This memo describes a search for the strain along [111] under uniaxial stress at which GeSn (zinc blende) has a volume per atom of 30.389 Å³, with a tolerance of 0.020 Å³. The calculations use PBE in CP2K. Calculations are available only at the following settings: -1, -0.5, 0, +0.5 and +1 %.

A first calculation at +1 % yields 30.498 Å³. The value so far is too high. Since stretching a crystal usually gives it more volume, the next run uses 0 %, which gives 30.313 Å³. Drawing a straight line through the two most recent results gives an estimate of about +0.41 %. At +0.5 %, the nearest setting available, the value is 30.403 Å³. This is within the tolerance of the target, and the search ends.